Search of crystals of space group P3m1 for a given elastic constant C44

Which of 12 crystals of space group P3m1 has an elastic constant C44 of 26.6 GPa, within 0.5 GPa? The elastic constant C44 is calculated with Stillinger-Weber in LAMMPS 22 Jul 2025, one candidate at a time. Earlier calculations give the following values of mean nearest-neighbour distance for the candidates:

| candidate | mean nearest-neighbour distance (Å) |
|---|---|
| Hg6Te3Se2S | 2.65 |
| Zn4SeS3 | 2.36 |
| Hg4Se3S | 2.59 |
| Zn4Cd4Te7Se | 2.63 |
| Hg6Se5S | 2.61 |
| Cd3HgTe2SeS | 2.64 |
| Cd6Se5S | 2.59 |
| Cd4Hg2Se5S | 2.60 |
| Zn6Se5S | 2.43 |
| Hg6SeS5 | 2.54 |
| Zn6Hg2SeS7 | 2.37 |
| ZnHg3Se4 | 2.56 |

Earlier results for crystals of space group P3m1 show that a larger mean nearest-neighbour distance mostly goes with a lower elastic constant C44. This guides the choice among the candidates. Zn6Hg2SeS7 comes first and gives 23.9 GPa. Too low, hence a smaller mean nearest-neighbour distance. Zn4SeS3, at 2.36 Å, gives 26.7 GPa. The value falls inside the tolerance, so the search stops with this crystal.